Using UPET with PET-MAD-S 1.6, we calculate the lattice thermal conductivity at 300 K of 11 crystals of space group P-4m2 one at a time until one comes within 3.0 W/(m K) of 37.8 W/(m K). For guidance, the table below gives the known mean atomic mass of every candidate.

```
candidate  mean atomic mass (u)
MgHgSe2                      96
GaBP2                        36
Mg4Te3Se                     70
AlInP2                       51
In4AsP3                      78
ScAlN2                       25
Si3Ge                        39
Al2GaInP4                    45
Cd2SeS                       84
Mg2TeS                       52
Zn4Te3Se                     90
```

Among crystals of space group P-4m2, earlier results indicate that the mean atomic mass and the lattice thermal conductivity at 300 K tend to move in opposite directions. This is used to guide the choice.

First up is Zn4Te3Se, which gives 15.2 W/(m K).

That is too low, so we turn to a crystal with a lower mean atomic mass: In4AsP3, whose mean atomic mass is 78 u. It gives 36.2 W/(m K).

So this crystal is the one sought, found in two runs.